My aim was to find the pressure for which the minimum direct gap of SiCO4 (Cmmm) comes to 2.294 eV with an accuracy of 0.010 eV. I did this with PBE+D3(BJ) in GPAW. Runs were possible only at 0, 1, 2 and 3 GPa, so I had to choose from these values.

My first run, at 0 GPa, gave 2.380 eV. I began with the extreme setting, but the value it gave was too high. All remaining settings lay on one side of it. With 1 GPa I obtained 2.299 eV. Because this result is within the tolerance of the target, I did not need any further runs.